### Ca (fcc): search over share of Ca replaced by Sr for a target entropy at 298 K

I want to find the share of Ca replaced by Sr at which the entropy at 298 K of Ca (fcc) reaches 49.51 J/(K·mol of atoms), within 0.60 J/(K·mol of atoms), using PBEsol calculations in VASP 6.6.1. Runs are possible at 0, 25, 50, 75 and 100 % and at no other setting.

Starting at 25 %, I get 45.33 J/(K·mol of atoms). That is too low, and one run does not tell me which way to go, so I made a second run at 50 %. It gives 48.43 J/(K·mol of atoms). The last step went the right way but not far enough, so I went further, to 75 %. It gives 51.35 J/(K·mol of atoms). No setting hits the target. 50 % and 75 % are neighbours, and 49.51 J/(K·mol of atoms) lies between their results, but neither is within tolerance. The closest is 50 % with 48.43 J/(K·mol of atoms). A straight line between the two reaches 49.51 J/(K·mol of atoms) at about 59 %.